### Finding the biaxial strain in the (001) plane that gives CsCdF3 (cubic perovskite) the wanted density

The task is to find the biaxial strain in the (001) plane at which the density of CsCdF3 (cubic perovskite) reaches 5.67 g/cm³, within 0.01 g/cm³. We answer this with r2SCAN calculations in GPAW. Calculations are limited to this set: -1, 0, +1 and +2 %.

Starting at 0 %, we obtain 5.60 g/cm³. We know that stretching a crystal usually lowers its density. With the current value too low, that points towards -1 %, and the run there gives 5.67 g/cm³. The result lies within the tolerance, which completes the search.